## Finding the pressure that gives LiCl (rock salt) the wanted density

The question is simple to state: what pressure gives LiCl (rock salt) a density of 2.250 g/cm³, to within 0.020 g/cm³? Calculations with PBE+D3 in SIESTA provide the answer. The settings at which I am able to carry out runs are 0, 2.5, 5 and 7.5 GPa.

The first run, at 0 GPa, gives 2.113 g/cm³.

My result is too low at this point. Since pressure raises the density, the next setting should be 2.5 GPa. It gives 2.257 g/cm³.

The result is close enough to the target, so I end the search after two runs.